The biaxial strain in the (0001) plane at which the minimum direct gap of MgZnO2 (R-3m) reaches 1.95 eV, within 0.01 eV, is determined from calculations with PBE in VASP 6.6.1. The settings accessible to the calculations are restricted to 0, +0.75, +1.5 and +2.25 %.

The search is started at 0 %, which yields 2.06 eV.

With the first run placed at the extreme setting and its value too high, all remaining candidates lay on one side. Of these, +0.75 % was calculated next and yielded 2.03 eV.

A linear estimate from the last two runs places the target at about +2.75 %. The calculation is therefore performed at +2.25 %, the closest available setting, and yields 1.95 eV.

The result therefore agrees with the target of 1.95 eV within the tolerance, so no further runs were made. In total, three runs were required.